For MgZnO2 (R3m), the biaxial strain in the (0001) plane is to be found at which the bulk modulus comes to 122.3 GPa, with a tolerance of 0.8 GPa. The runs are done with PBEsol in Quantum ESPRESSO 7.5. No settings other than -0.75, 0, +0.75 and +1.5 % are accessible for the runs.

The search is started at −0.75 %, where 138.3 GPa results. Too high a value was returned by the first run, made at an extreme setting. This left settings on a single side, of which +0.75 % was taken next. It gave 127.5 GPa. The last two runs are joined by a straight line, which meets the target at about +1.47 %. The nearest setting, +1.5 %, gives 121.9 GPa. The result lies close enough to the target, and no further runs are needed. In total, three runs were made.